The task is to find the biaxial strain in the (0001) plane that brings the mean nearest-neighbour distance of GeSn2Te2Se (P3m1) to 2.906 Å, within 0.001 Å. Each run is an LDA calculation in CP2K 2026.2. Only the settings -0.5, 0, +0.5 and +1 % are open to us.

The starting point is 0 %. There the value is 2.892 Å.

So far the value is too low. We know that stretching a crystal usually moves its atoms apart. The search therefore moves to +1 %. The result is 2.906 Å.

The result is close enough to 2.906 Å. The search is complete after two runs.